This search goes through 9 crystals of two elements, one at a time, until one shows a net spin moment per atom of 0.59 μB within 0.05 μB. Method: WC in Quantum ESPRESSO 7.5. Earlier calculations give the density of states near the Fermi level of every candidate:

```
candidate   structure  DOS within 0.2 eV of the Fermi level (states/eV per atom)
MnZn        CsCl type                                                        0.5
NiPt           P4/mmm                                                        1.5
FePt3      Cu3Au type                                                        1.1
CoSi        CsCl type                                                        0.9
FeO         rock salt                                                        0.6
MnNi3      Cu3Au type                                                        1.0
NiPt             R-3m                                                        1.5
HfV           WC type                                                        1.3
FeCo3      Cu3Au type                                                        1.0
```

For crystals of two elements, earlier calculations found a smaller net spin moment per atom mostly where the density of states near the Fermi level is higher. The next candidate is picked on that basis. The search begins with NiPt (P4/mmm), whose net spin moment per atom is 0.50 μB. To raise the result, the next crystal has a lower density of states near the Fermi level: HfV, at 1.3 states/eV per atom. Its calculation gives 0.61 μB. That matches the target of 0.59 μB within the tolerance. Search done after two runs.